Volume per atom among crystals of space group P-4m2

We seek, among 12 crystals of space group P-4m2, a crystal whose volume per atom is 15.84 Å³ to within 0.50 Å³. Each candidate is calculated in turn using LAK in VASP 6.6.1. For all candidates, the mean atomic mass is available beforehand:

<table>
<tr><th>candidate</th><th>mean atomic mass (u)</th></tr>
<tr><td>ScNbO4</td><td>33.64</td></tr>
<tr><td>Si7Ge8Sn</td><td>56.02</td></tr>
<tr><td>GaAl3N4</td><td>25.84</td></tr>
<tr><td>SiSnC2</td><td>42.70</td></tr>
<tr><td>Ge3C</td><td>57.48</td></tr>
<tr><td>NbSiC2</td><td>36.25</td></tr>
<tr><td>Ga2PN</td><td>46.11</td></tr>
<tr><td>GaAlP2</td><td>39.66</td></tr>
<tr><td>AlBP2</td><td>24.93</td></tr>
<tr><td>GaAlSb2</td><td>85.06</td></tr>
<tr><td>ScTaO4</td><td>48.32</td></tr>
<tr><td>Si7Sn</td><td>39.41</td></tr>
</table>

Among crystals of space group P-4m2, a higher mean atomic mass mostly goes with a larger volume per atom, according to earlier results. The search uses this rule.

1. We begin with Si7Sn and obtain 22.15 Å³.
2. The result exceeds the target. We therefore choose AlBP2, whose mean atomic mass is lower (24.93 u), and obtain 16.09 Å³.

This crystal is the one sought, and the search ends.